# Matching a target maximum zone-centre phonon frequency without LO shift within a set of crystals that contain vanadium

15 crystals that contain vanadium are candidates. Goal: maximum zone-centre phonon frequency without LO shift 653 cm⁻¹ within 20 cm⁻¹. The maximum zone-centre phonon frequency without LO shift of each is computed in turn with PET-OMAD-S in UPET. For each candidate the mean atomic mass is known in advance:

| candidate | structure | mean atomic mass (u) |
|---|---|---|
| Nb3V2CN4 | Immm | 45 |
| Ta2V2SiC3 | R3m | 66 |
| TaVWC3 | P3m1 | 75 |
| TaV2 | cubic Laves | 94 |
| ZrVN | P4/nmm | 52 |
| ZrVPd2Si4 | Pmmm | 58 |
| VSbTe4 | Pmn2_1 | 114 |
| ZrVWC2 | R3m | 70 |
| Rb3VO8 | I-42m | 36 |
| VW3N4 | P-6m2 | 82 |
| ScVO4 | Cmcm | 27 |
| V4Ge5Sn | I-4 | 69 |
| Nb3VCN3 | Pmm2 | 48 |
| V6SbN2 | P312 | 51 |
| V2Pd | P4/nmm | 69 |

The choice relies on earlier results for crystals that contain vanadium: where the mean atomic mass is higher, the maximum zone-centre phonon frequency without LO shift is mostly lower.

The search begins with ScVO4, which gives 921 cm⁻¹. A candidate with a higher mean atomic mass should bring the value down. The next one is ZrVPd2Si4, whose mean atomic mass is 58 u, and it gives 344 cm⁻¹. The last two results, joined by a straight line, place the target near a mean atomic mass of 41 u. Nb3V2CN4, with 45 u, is closest of those left. Result: 720 cm⁻¹. A straight line through the last two results puts the target at a mean atomic mass of about 47 u. Nearest among those left: Nb3VCN3 (48 u), giving 637 cm⁻¹. This crystal is the one sought. Search complete.